## Finding a crystal with a given density among crystals of space group P6_3/mmc

The target is a density of 5.3 g/cm³, with a tolerance of 0.3 g/cm³. There are 11 crystals of space group P6_3/mmc to choose from. We calculate them one at a time, with revPBE in GPAW. We already know the mean atomic mass of each candidate. They are shown in the table below.

| candidate | mean atomic mass (u) |
|---|---|
| BeAgAs | 64 |
| Ti2Ga | 55 |
| InNi2 | 77 |
| NaBeAs | 36 |
| TaC | 96 |
| BeInAs | 66 |
| LiBeAs | 30 |
| Ni2Ge | 63 |
| GaMo2 | 87 |
| CsHgSb | 152 |
| Al | 27 |

For crystals of space group P6_3/mmc, a higher mean atomic mass mostly goes with a higher density. Earlier results show this. It helps us pick the next candidate. Let us begin with GaMo2. Its density is 9.3 g/cm³. The result is above what we want. We turn to NaBeAs, which has a lower mean atomic mass of 36 u. Its calculation gives 3.0 g/cm³. A straight line through the last two results puts the target at a mean atomic mass of about 55 u. Of the remaining candidates, Ti2Ga comes nearest (55 u), and it gives 5.5 g/cm³. Here we have found the crystal we were looking for. No more candidates need checking.